**Choosing the share of Sn replaced by Si that gives Sn (diamond) a target volume per atom**

The share of Sn replaced by Si is varied until the volume per atom of Sn (diamond) lies within 0.70 Å³ of 23.07 Å³. The volume per atom is obtained with PET-OMAD-S in UPET. Only the settings 0, 12.5, 62.5, 75 and 100 % are available for calculation.

Run 1 is at 0 % and gives 34.79 Å³.
At the starting setting, which lies at one end of the range, the value came out too high. All remaining candidates lie on one side of this setting. Of these, 12.5 % was run next. Its result is 32.66 Å³.
The last step moved toward the target without reaching it. Going further, the run at 75 % gives 23.20 Å³.
The deviation from 23.07 Å³ is within the tolerance. In total, the search took three runs.